Among 10 crystals of space group Imm2, a crystal with an effective hole mass of 0.32 mₑ, within 0.01 mₑ, is sought. Candidates are calculated one after another with LDA, using CP2K 2026.2. For each candidate, the minimum direct gap has already been calculated. The values are as follows.

| candidate | minimum direct gap (eV) |
|---|---|
| Ga5AsP4 | 1.418 |
| Cd5Te2Se2S | 0.349 |
| AlGaInP3 | 1.402 |
| Si5Sn | 0.572 |
| AlGa2SbAs2 | 0.483 |
| GaIn2P3 | 0.749 |
| ZnCd2Te2Se | 0.537 |
| SiGe2 | 1.044 |
| Cd3Se2S | 0.489 |
| Al4GaP5 | 1.486 |

Earlier results for crystals of space group Imm2 show that those with a larger minimum direct gap mostly have a larger effective hole mass. This guides the choice of candidates.

Beginning with Si5Sn, the calculation yields an effective hole mass of 0.20 mₑ. This is below the target, so a crystal with a larger minimum direct gap is taken next. The choice is AlGaInP3, whose minimum direct gap is 1.402 eV, and it gives 0.23 mₑ. Since the value falls short of the target, the next candidate should have a larger minimum direct gap. The calculation for Al4GaP5, whose minimum direct gap is 1.486 eV, gives 0.31 mₑ. This lies within the tolerance, and the crystal is accordingly the one being looked for.